This search asks which of 11 crystals that contain zinc has a density of 5.7 g/cm³, within 0.1 g/cm³. We calculate the density with SevenNet-0 in SevenNet, one candidate at a time. We already know the mean atomic mass of every candidate, as the following table shows.

```
candidate    structure  mean atomic mass (u)
TiZnO3             R3c                  32.2
MgZnCd2O4         Pmma                  47.3
Zn2NiPd         P4/mmm                  74.0
Zn5Cd2CuO8        P3m1                  46.5
Zn2SnO3           P3m1                  49.6
MgZnGa4N4F4      F-43m                  35.8
Mg2Zn3O5          R-3m                  32.5
ZnIn2S4         spinel                  60.5
Zn4NiCu         P6/mmm                  64.0
MnZnSb2O7           C2                  43.3
CaZn5Cd2O8        P3m1                  45.0
```

Earlier results for crystals that contain zinc show that those with a higher mean atomic mass mostly have a higher density. This guides the choice among the candidates.

First, we calculate MgZnGa4N4F4 and obtain 4.8 g/cm³. Too low, so we choose CaZn5Cd2O8, whose mean atomic mass is higher at 45.0 u. Its result is 5.3 g/cm³. The last two results, joined by a straight line, point to a mean atomic mass of about 52.4 u. Of the candidates left, Zn2SnO3 lies closest with 49.6 u. It gives 5.7 g/cm³. The result falls within the tolerance of the target, so this crystal is the one sought, found after three runs.